# Searching among crystals that contain zinc for a crystal with a chosen formation energy

Target for this search: a formation energy of -1.62 eV/atom, within 0.05 eV/atom, among 8 crystals that contain zinc. Candidates are calculated in turn with PBE in GPAW 26.7.0.

Below, each candidate is listed with its known mean atomic mass.

```
candidate     structure  mean atomic mass (u)
MgZn2CdO4            Pm                    41
ZnAl2S4          spinel                    35
LiZnF3             Pnma                    26
MgZnCd2Te3Se         Pm                    97
MgZnO2             R-3m                    30
ZnRePb2O6         Fm-3m                    76
ZnHgSeS            P3m1                    94
ZnTl2ICl3          P2_1                   101
```

In earlier results for crystals that contain zinc, mean atomic mass and formation energy mostly rise together: a higher mean atomic mass goes with a higher formation energy. This guides the choice.

1. For the first candidate, ZnTl2ICl3, the formation energy comes out at -1.04 eV/atom.
2. Since the result is too high, ZnRePb2O6 is chosen next for its lower mean atomic mass of 76 u, and it gives -1.29 eV/atom.
3. Next, MgZn2CdO4 is chosen, since its mean atomic mass of 41 u lies nearest to the 43 u given by a straight line through the last two results. It gives -1.59 eV/atom.

Here the result is within the tolerance around the target -1.62 eV/atom, so this is the crystal sought.